The aim is to identify, among 14 sheets that contain tellurium, one with an interlayer binding energy of 0.6517 J/m² within 0.0100 J/m², and to this end the candidates are calculated one at a time with PBE+D3(BJ) in GPAW. As a starting point, the table below collects the layer spacing of each candidate, as obtained in earlier calculations.

| candidate | form | layer spacing (Å) |
|---|---|---|
| HfTe2 | parallel, Te over Hf | 6.85 |
| MoTe2 | turned 180°, Te over Te | 7.59 |
| Y2Te2Se | turned 180°, Te over Y | 10.10 |
| VTe2 | parallel, Te over V | 6.72 |
| Bi2Te2S | turned 180°, Te over S | 9.97 |
| InTe | parallel, Te over In | 8.70 |
| BiSbTe2Se | parallel, Te over Se | 9.90 |
| In2TeSe | turned 180°, Se over In | 8.59 |
| MoTeS | parallel, S over Mo | 6.36 |
| BiSbTeSe2 | parallel, Se over Te | 9.64 |
| MoTeSe | parallel, Te over Se | 7.29 |
| ScSbTeSe2 | parallel, Te over Se | 10.39 |
| TaTeS | parallel, S over S | 6.25 |
| SbAsTeSe2 | turned 180°, Se over Te | 9.57 |

Earlier results for sheets that contain tellurium show that those with a larger layer spacing mostly have a lower interlayer binding energy, and this trend guides the choice of candidates. The first candidate is BiSbTe2Se, and its interlayer binding energy is calculated to be 0.4368 J/m². Since this is too low, a crystal with a smaller layer spacing is taken next: HfTe2, with a layer spacing of 6.85 Å, which gives 0.4268 J/m². This result for HfTe2 departs from the expected trend and moves away from the target, a sign that other factors besides the layer spacing play a part. The search is therefore continued. Because the value is below the target, MoTeS is tried next, since its layer spacing of 6.36 Å is smaller. It returns 0.5961 J/m². With the value too low, the next choice is TaTeS, which has a smaller layer spacing of 6.25 Å and gives 0.6492 J/m². This crystal thus meets the target of 0.6517 J/m², which concludes the search.